The question is at which biaxial strain in the (0001) plane the minimum direct gap of Al2SeS (P-6m2) reaches 2.696 eV, within 0.020 eV. This can be answered with calculations using HSE06@PBE in GPAW. All structures used here come from an earlier relaxation with PBE+D3(BJ). Only the following settings can be run: 0, +0.8, +1.6 and +2.4 %.

The first run, at 0 %, gives 3.109 eV. At an end of the range, the first value was too high. There is nothing further out to try, so the search steps inward to +0.8 %, where the value is 3.096 eV. That moved in the right direction but not far enough. Going further, to +2.4 %, gives 2.708 eV. This result is close enough to 2.696 eV, and the search ends after three runs.